### Identifying a crystal with a specified c-axis lattice thermal conductivity at 300 K among crystals that contain selenium

Which of 8 crystals that contain selenium has a c-axis lattice thermal conductivity at 300 K of 18.77 W/(m K), to within 0.30 W/(m K)? To answer this, candidates are calculated one after another with PET-OMat-S+D3(BJ), using UPET.

The candidates and their transverse speeds of sound, as known from earlier calculations, are summarised below.

```
candidate,transverse speed of sound (km/s)
Mg3TeSe2 (I-4m2),1.9
Zn3HgSeS3 (R3m),2.2
Zn2TeSe (I-42d),2.1
LiGeBSe4 (I-4),1.9
Zn3CdSeS3 (R3m),2.4
Zn2HgTe2Se (I-4m2),1.7
Zn3BeSeS3 (R3m),3.0
MgZn2Te2Se (I-4m2),1.9
```

Earlier results for crystals that contain selenium show that those with a higher transverse speed of sound mostly have a higher c-axis lattice thermal conductivity at 300 K, and this guides the choice of candidates.

1. The search started from Zn2TeSe, for which the calculated c-axis lattice thermal conductivity at 300 K is 9.68 W/(m K).
2. As the value is too low, the search moved to a higher transverse speed of sound, taking Zn3BeSeS3 (3.0 km/s). The outcome was 18.58 W/(m K).

This identifies the crystal sought, and no further candidates need to be examined.